**Band gap as the selection criterion among crystals of space group P3m1**

The target was a band gap of 1.4 eV, within 0.1 eV, among 10 crystals of space group P3m1. Calculations used PBE0 in VASP, one candidate at a time. The geometries came from an earlier relaxation with r2SCAN. The candidates and their known mean atomic masses are listed below.

| candidate | mean atomic mass (u) |
|---|---|
| InB2PN2 | 32.57 |
| Cd2HgTe3 | 134.70 |
| SiGe2 | 57.78 |
| AlGa2InSb4 | 96.04 |
| Si2GePbO8 | 38.67 |
| ZrHfTiPb3O9 | 72.21 |
| NaAgCl2 | 50.44 |
| Hg4Te2SeS | 146.07 |
| Al2AsP | 39.96 |
| TiSiC2 | 24.99 |

Earlier data on crystals of space group P3m1 linked a higher mean atomic mass with a smaller band gap in most cases. This relation, limited to crystals of space group P3m1, directed the search.

The first candidate was ZrHfTiPb3O9, with a calculated band gap of 4.8 eV. Too high. A higher mean atomic mass was sought, and Hg4Te2SeS, at 146.07 u, gave 0.4 eV. Linear estimate of the mean atomic mass at the target: about 129.28 u. Nearest remaining candidate: Cd2HgTe3 (134.70 u). Result: 1.4 eV. This was the crystal sought, and the search for 1.4 eV ended after three runs.